For LiCl (rock salt), the strain along [001] under uniaxial stress is varied until the band gap reaches 6.231 eV, within 0.007 eV. Each value comes from PBE in CP2K 2026.2. Settings available for runs: -1.6, -0.8, 0, +0.8 and +1.6 %. Intermediate values are not covered.

The first run, at 0 %, gives 6.253 eV. The value is too high. With a single point the direction is unclear, so we try +1.6 %, which gives 6.182 eV. A linear estimate from the last two points puts the target near +0.50 %. We run at +0.8 %, the closest setting, and get 6.218 eV. The closest result is 6.218 eV for +0.8 %, which is still outside the tolerance. Its neighbour setting gives a result on the other side of 6.231 eV, so the target lies between 0 % and +0.8 %. A straight line through both results crosses the target at about +0.50 %.